### Locating the pressure that yields a desired volume per atom for TiGe2O6 (C222)

This section locates the pressure at which the calculated volume per atom of TiGe2O6 (C222) equals 17.03 Å³, within 0.06 Å³. All runs use rigid-ion Morse in LAMMPS. Runs can be carried out only at 0, 2.5, 5 and 7.5 GPa, with no intermediate settings.

We start at 0 GPa and obtain 17.78 Å³. The value obtained so far is too high. It is known that pressure lowers the volume per atom, so the search moves to 5 GPa and obtains 17.00 Å³. This value falls inside the tolerance, which concludes the search. Exactly 17.03 Å³ would follow at approximately 4.81 GPa, by interpolation between runs.